The target is a minimum direct gap of 1.552 eV, with a tolerance of 0.060 eV. There are 12 crystals of space group Cm to choose from. We calculate them one at a time, with r2SCAN+rVV10 in VASP. Keep in mind how the structures were prepared. They were relaxed earlier with PBE+D3(BJ).

Each candidate has a known mean atomic mass. The following table lists them.

```
candidate      mean atomic mass (u)
Al2GaBN4                         24
GaB3PN3                          22
Bi4TeSe4O                       130
In3Se2S                          89
Ga3Se2S                          67
Bi5SbTe8Se                      151
WMoTe3S                         116
Al3Se2S                          45
Mo4SeS7                          57
Bi3SbTe6                        151
InBi2SbTe3Se3                   127
Bi4Te3S3                        131
```

For crystals of space group Cm, a higher mean atomic mass mostly goes with a smaller minimum direct gap. Earlier results show this. It helps us pick the next candidate.

1. The first candidate is WMoTe3S. Its minimum direct gap comes out as 1.056 eV.
2. The result is below what we want. We turn to In3Se2S, which has a lower mean atomic mass of 89 u. Its calculation gives 0.826 eV.
3. Here the rule of thumb fails. In3Se2S moved us away from the target. The mean atomic mass does not explain everything. We continue. Since the value is below the target, a candidate with a lower mean atomic mass is chosen: Al3Se2S, at 45 u. Its result is 1.839 eV.
4. A linear estimate from the last two results places the target near a mean atomic mass of 57 u. The closest remaining candidate is Mo4SeS7, at 57 u, giving 1.514 eV.

This crystal is the one we wanted. The search ends after four runs.